# Matching a set formation energy within a group of crystals that contain tungsten

Which of 10 crystals that contain tungsten has a formation energy of -0.51 eV/atom, within 0.02 eV/atom? The formation energy is calculated with PET-OMAD-S in UPET, one candidate at a time. Each candidate's mean nearest-neighbour distance, taken from earlier calculations, is listed below.

| candidate | structure | mean nearest-neighbour distance (Å) |
|---|---|---|
| TiCu6W | Pmm2 | 2.521 |
| HfWSiGe | Pmmm | 2.628 |
| Ta5W4Mo | P4/mmm | 2.773 |
| W3MoSi5Ge3 | P4mm | 2.607 |
| W4Si7Ge | Imm2 | 2.589 |
| NbWC2 | P-6m2 | 2.205 |
| Ti2TaAl2W3 | C2 | 2.556 |
| Ti3WN4 | P-3m1 | 2.128 |
| Ta4WC5 | I4/m | 2.195 |
| WMo3 | P4/mmm | 2.715 |

In earlier results for crystals that contain tungsten, mean nearest-neighbour distances and formation energies mostly rise together, a larger mean nearest-neighbour distance going with a higher formation energy. This guides the choice.

For TiCu6W, tried first, the formation energy comes out at 0.12 eV/atom. Too high, hence Ta4WC5, with mean nearest-neighbour distance 2.195 Å, which is smaller. It gives -0.51 eV/atom. This is the crystal sought. The search took two runs.